The target was a mean nearest-neighbour distance of 2.0550 Å, within 0.0090 Å, and the candidates were 10 crystals that contain hafnium. I calculated them one at a time with PBE in VASP. For every candidate the mean atomic mass was already available, as listed below.

```
candidate           mean atomic mass (u)
HfSnO4 (P-4m2)                        60
Ba2ZrHfO6 (P4/mmm)                    64
HfNbO4 (P2_1/m)                       56
HfTi2CN2 (I4mm)                       52
MgHfIn2O6 (P-6m2)                     53
HfTa5N6 (P-6m2)                       97
Hf3CN2 (P-3m1)                        96
Hf2NbSe6 (Immm)                      103
ZrHf3TiN5 (Imm2)                      74
Ba2HfTiO6 (Pmm2)                      60
```

For crystals that contain hafnium, a higher mean atomic mass had mostly gone with a larger mean nearest-neighbour distance in earlier results. I chose candidates with that in mind.

The first candidate was HfTa5N6, and its mean nearest-neighbour distance came out as 2.2154 Å.

The result was above the target, so the next candidate needed a lower mean atomic mass. I chose ZrHf3TiN5 (74 u), which gave 2.2269 Å.

The step to ZrHf3TiN5 led away from the target, against expectation, so the mean atomic mass did not tell the whole story. The search continued. Since the value was too high, I went for HfNbO4, with a lower mean atomic mass of 56 u. It came out at 2.0651 Å.

The last two points, on a straight line, pointed to a mean atomic mass of about 55 u. Among the remaining crystals, MgHfIn2O6 with 53 u was closest. It gave 2.0529 Å.

With this crystal inside the tolerance, the search was complete after four runs.